The volume per atom of Ti3VN4 (Pm-3m) as a function of pressure

We ask at which pressure the volume per atom of Ti3VN4 (Pm-3m) reaches 9.05 Å³, within 0.03 Å³, and answer with OFR2 calculations in VASP. Runs are available at 0, 2.5, 5 and 10 GPa and at no other setting.

Our first run uses 0 GPa and returns 9.27 Å³.

The value so far is too high. Since pressure lowers the volume per atom, the search moves to 5 GPa, which gives 9.11 Å³.

The step helps but not enough. A run further on, at 10 GPa, returns 8.97 Å³.

Between 5 GPa and 10 GPa, two adjacent settings, the result passes through 9.05 Å³. Neither setting comes within the tolerance, and the search ends here. 5 GPa lies closest with 9.11 Å³. A straight line through both results meets the target at about 7.1 GPa.